## Finding the pressure at which BaSrFeBiSe6 (F-43m) reaches a target maximum atomic spin moment

The question here is the pressure at which the maximum atomic spin moment of BaSrFeBiSe6 (F-43m) comes to 2.94 μB, within 0.01 μB. It is answered by calculations with PBE in SIESTA 5.4.2. Calculations can be done at 0, 0.5, 1 and 1.5 GPa and at no other setting.

Starting at 1.5 GPa, the result is 2.78 μB. A value that is too low at the outermost setting leaves a single direction open. The search therefore continues with 0.5 GPa and obtains 2.89 μB. The last two runs, joined by a straight line, point to about 0.05 GPa. At 0 GPa, the nearest setting available, the result is 2.94 μB. The result lies close enough to 2.94 μB, so the search stops after three runs.